**Selecting a crystal from the crystals that contain vanadium by its bulk modulus**

Among 12 crystals that contain vanadium, we searched for one with a bulk modulus of 163.8 GPa, within 4.0 GPa, calculating one candidate at a time with UPET 0.3.1 at the PET-OMat-S level.

The formation energy of each candidate is known from earlier calculations and is listed in the following table.

| candidate | formation energy (eV/atom) |
|---|---|
| TaVIr2 (P4/mmm) | -0.552 |
| VCo4Ni3Si4 (Pm) | -0.450 |
| VRu (Imma) | -0.212 |
| Ta4V6SiPb (P-3m1) | -0.081 |
| Ti2VC2N (I4mm) | -1.037 |
| VMoC (P3m1) | -0.352 |
| MgVN2 (P6_3/mmc) | -0.997 |
| V2Ni9W (R3m) | -0.134 |
| VCo2MoAs4 (P-6m2) | -0.276 |
| VMoB4 (P-6m2) | -0.522 |
| HfV2C3 (Immm) | -0.544 |
| V3Cu (Pm-3n) | 0.041 |

The choice among the candidates is guided by earlier results for crystals that contain vanadium, in which a higher formation energy mostly came with a lower bulk modulus.

The search starts with VRu, which yields a bulk modulus of 234.0 GPa.

The value lies above the target, and the next candidate, V3Cu, has a higher formation energy of 0.041 eV/atom. It yields 165.4 GPa.

With this result, the search has found the crystal it was looking for, after two runs.